The task is to find, among 10 sheets that contain aluminium, a crystal whose electron affinity is 3.86 eV to within 0.05 eV. The electron affinity is computed with PBE in CP2K, one crystal after another. Previous calculations have already given the mean nearest-neighbour distance of all candidates, summarised below.

| candidate | mean nearest-neighbour distance (Å) |
|---|---|
| AlBN2 | 1.54 |
| Al4Se3S | 2.42 |
| ZnAl2S4 | 2.27 |
| AlPS4 | 2.11 |
| AlBAs2 | 2.07 |
| ZnAl2O4 | 1.81 |
| AlBP2 | 1.97 |
| ZnAl2Se4 | 2.42 |
| NaAlI4 | 2.84 |
| Al3P2N | 1.97 |

Among sheets that contain aluminium, a larger mean nearest-neighbour distance has so far mostly gone with a larger electron affinity. This guides the choice of the next candidate.

Our first candidate, ZnAl2O4, gives 3.08 eV. With the value too low, the next choice is ZnAl2S4, which has a larger mean nearest-neighbour distance of 2.27 Å and gives 3.44 eV. A straight line through the last two results puts the target at a mean nearest-neighbour distance of about 2.81 Å. Of the crystals left, NaAlI4 comes nearest (2.84 Å), and it gives 4.16 eV. The value exceeds the target, so Al4Se3S, with a smaller mean nearest-neighbour distance of 2.42 Å, comes next and gives 3.87 eV. The search ends here, since this is the crystal we wanted.